The search covers 8 crystals that contain chlorine, with a band gap of 3.9 eV, within 0.2 eV, as the aim. One candidate at a time is calculated with HSE06 in the unnamed code. Before these calculations, the structures were relaxed with r2SCAN+rVV10.

The table gives the known mean atomic mass of each candidate.

```
candidate        mean atomic mass (u)
PdIClO8 (R3)                     36.1
HCCl2 (P2_1/c)                   21.0
SnHCl2 (P2_1/c)                  47.7
PbHCl2 (P2_1/c)                  69.8
NiIClO8 (R3)                     31.7
CrCl3 (R-3)                      39.6
PtIClO8 (R3)                     44.1
SiHCl2 (P2_1/c)                  25.0
```

Earlier results for crystals that contain chlorine show that those with a higher mean atomic mass mostly have a smaller band gap. The choice of candidate follows this rule.

1. First, PtIClO8 is calculated, giving 1.1 eV.
2. Since the result is too low, SiHCl2 is taken next, with its lower mean atomic mass of 25.0 u. It gives 5.8 eV.
3. A straight line through the last two results puts the target at a mean atomic mass of about 32.7 u. Of the crystals left, NiIClO8 comes nearest, at 31.7 u, and gives 3.8 eV.

This crystal matches the target, and the search ends here.